### Screening crystals of space group P4/mmm for a target mean nearest-neighbour distance

Task: find which of 11 crystals of space group P4/mmm has a mean nearest-neighbour distance of 3.137 Å, within 0.030 Å. The mean nearest-neighbour distance is calculated for one candidate at a time with PBEsol in GPAW 26.7.0.

The following table gives the mean atomic mass of every candidate, known in advance.

| candidate | mean atomic mass (u) |
|---|---|
| BaSrRu2O6 | 52.3 |
| Cd2SO | 68.2 |
| CoNiSn4 | 98.7 |
| NiRuGe2 | 76.3 |
| ZrTi3Nb2N6 | 42.1 |
| Mg2AgAu | 88.4 |
| NaCuICl | 62.2 |
| InPbTe2 | 144.3 |
| TaNiSi2 | 74.0 |
| TaFePb2O6 | 74.7 |
| ScTiCu2 | 55.0 |

Among crystals of space group P4/mmm, earlier results show that a higher mean atomic mass mostly goes with a larger mean nearest-neighbour distance. This guides the choice of candidates.

Starting with ScTiCu2, the result is 2.663 Å.

Since the value is too low, the next candidate is CoNiSn4, whose mean atomic mass is higher (98.7 u). Result: 2.653 Å.

The result for CoNiSn4 moved away from the target, against the rule of thumb, so mean atomic mass is not all that counts. The search continues. Since the value is too low, the next candidate is InPbTe2, whose mean atomic mass is higher (144.3 u). Result: 3.153 Å.

InPbTe2 meets the target with 3.153 Å.